Calculations with GLLB-SC in GPAW are used to find out at which biaxial strain in the (0001) plane the effective electron mass of Zr3Ge3N8 (R3) equals 0.94 mₑ, within 0.02 mₑ. The structures were not relaxed with the same method: that step was done earlier with r2SCAN. Only the following settings are available for runs: -2, -1, 0, +1 and +2 %.

The first run, at 0 %, gives 0.89 mₑ.

This is too low, and one run cannot tell us which way to go. A second run at +2 % gives 0.70 mₑ.

We moved away from the target, so the next run is at −1 %, on the opposite side. It gives 0.95 mₑ.

That is within the tolerance, and the search is complete.

Interpolated between the runs, the value would equal 0.94 mₑ at roughly −0.83 %.